### Tuning the density of states near the Fermi level of MnB2 (R-3m) by varying the share of Mn replaced by W

For MnB2 (R-3m), a density of states near the Fermi level of 0.277 states/eV per atom is wanted, with a tolerance of 0.020 states/eV per atom. The share of Mn replaced by W is changed from run to run, and the density of states near the Fermi level is calculated each time with LDA in VASP. For the relaxation of the crystal structures, which was done before these calculations, r2SCAN had been used. For this question, the settings at which runs can be carried out are 0, 50, 75 and 100 %, and no others.

The first run is made at 0 %, and a value of 0.619 states/eV per atom is obtained. The search was started at an extreme setting, and the result came out too high. Only one direction is left open. With 75 %, the next run yields 0.403 states/eV per atom. Since the last step was in the right direction but too short, the next run is made at 100 %, further along. It gives 0.279 states/eV per atom. The required accuracy has been reached, and the search is finished with three runs.